The aim here is to identify, among 12 crystals of space group Cm, a crystal whose shear modulus equals 38 GPa within 2 GPa. Candidates are calculated one after another with PET-OMat-S+D3(BJ) in UPET 0.3.1.

Earlier calculations provide the volume per atom for every candidate, as given in the following table.

```
candidate,volume per atom (Å³)
Sc2GaIn2N5,11.52
AlGa2P2N,16.77
Sn3Se4S2,24.80
HfSeS,23.03
In6TeSe3S2,29.39
W2MoSe3S3,18.77
Ga3BSbAs3,21.77
Zr2HfSe2S4,22.66
BiSbTe3,32.96
Al4In8SbAsP10,24.46
InBi2SbTeSe5,28.33
Bi3SbTe5Se,32.44
```

For crystals of space group Cm, earlier results suggest that a larger volume per atom usually accompanies a lower shear modulus, and the candidates are chosen with this in mind. The search begins with BiSbTe3, whose shear modulus is calculated to be 17 GPa. To raise the result, the search moves to a smaller volume per atom, selecting InBi2SbTeSe5 (28.33 Å³). The value obtained is 17 GPa. The result lies below the target. A candidate with a smaller volume per atom is therefore selected, namely HfSeS, at 23.03 Å³, and its calculation yields 28 GPa. Drawing a straight line through the two most recent results, the target corresponds to a volume per atom of approximately 18.21 Å³. The closest remaining candidate is W2MoSe3S3, at 18.77 Å³, which gives 36 GPa. This crystal is therefore the one sought, and the search ends.